**Zr3HfO8 (I-42m): setting the in-plane stress by biaxial strain in the (110) plane**

The question is which biaxial strain in the (110) plane brings the in-plane stress of Zr3HfO8 (I-42m) to -4.85 GPa, within 0.50 GPa. Calculations with PET-OMAD-S in UPET 0.3.1 answer it. The available settings are -1.6, -0.8, +0.8 and +1.6 %. No others can be run.

At +0.8 %, the first result is 2.23 GPa. So far the result is too high. Since more stretching needs more tensile stress, the next setting is -1.6 %. It gave -5.01 GPa. The value falls inside the tolerance. The search took two runs in all. For an exact -4.85 GPa, interpolation between runs suggests about -1.547 %.